Target: a volume per atom of 18.31 Å³ for Cu3AsS4 (P-43m), within 0.02 Å³, to be reached by adjusting the strain along [110] under uniaxial stress. Runs use HISS in the unnamed code. Runs are possible only at -2, -1, 0, +1 and +2 %.

The first run, at +2 %, gives 18.38 Å³.

Next run: 0 %, chosen because the value is too high and stretching a crystal usually gives it more volume. It gives 18.23 Å³.

The last two runs give a linear estimate of about +1.1 %. Nearest available: +1 %, with 18.31 Å³.

Target reached within the tolerance after three runs, so no further runs are needed.

All runs above, in order of execution:

```
strain (%)  volume per atom (Å³)
2                          18.38
0                          18.23
1                          18.31
```